## A crystal with a chosen mean nearest-neighbour distance among crystals of space group Pm that contain sulfur

One candidate at a time, r2SCAN+D3(BJ) calculations in the unnamed code give the mean nearest-neighbour distance of 10 crystals of space group Pm that contain sulfur, until one reaches 2.8915 Å within 0.0100 Å. For every candidate, the mean atomic mass is known in advance:

```
candidate	mean atomic mass (u)
Re2W2Se7S	110.41
ReW2MoS8	75.53
Ga2Bi2Te3S3	103.64
ZrHfSn2S8	63.63
Bi4Te2Se3S	136.01
VW3Te4S4	103.43
Ag2C2SN2O	39.48
Nb2WMoSe4S4	75.81
ZrTiSe2S4	53.16
PtSnSe2S2	89.31
```

Earlier results for crystals of space group Pm that contain sulfur show that those with a higher mean atomic mass mostly have a larger mean nearest-neighbour distance. This guides the choice among the candidates.

For ZrTiSe2S4, calculated first, the result is 2.3519 Å.

Too low. The next candidate should have a higher mean atomic mass, so we take PtSnSe2S2 (89.31 u). Its result is 2.4723 Å.

This is too low, so a crystal with a higher mean atomic mass is next: Bi4Te2Se3S, with 136.01 u. It gives 2.8951 Å.

This crystal is therefore the one sought, and the search ends after three runs.